Among 8 crystals of space group Cmmm that contain fluorine, we look for one whose band gap is 5.19 eV, to within 0.20 eV. Each candidate is calculated in turn with PBE, using Quantum ESPRESSO 7.5. We begin from the mean nearest-neighbour distance of the candidates, available from earlier calculations and listed below.

| candidate | mean nearest-neighbour distance (Å) |
|---|---|
| MgPdF4 | 2.06 |
| MgZnF4 | 2.03 |
| MnFeF4 | 2.06 |
| CrCuF4 | 1.99 |
| MgCrF4 | 2.00 |
| Sr3PbF8 | 2.54 |
| Mg3PbF8 | 2.16 |
| Ca3PbF8 | 2.40 |

Earlier results for crystals of space group Cmmm that contain fluorine show that those with a larger mean nearest-neighbour distance mostly have a larger band gap. This guides the choice of the next candidate.

We begin with MnFeF4 and obtain 0.31 eV. The value falls short, so we pick Ca3PbF8, whose mean nearest-neighbour distance is larger at 2.40 Å. It yields 5.13 eV. Since the result is within the tolerance, the search has found its crystal.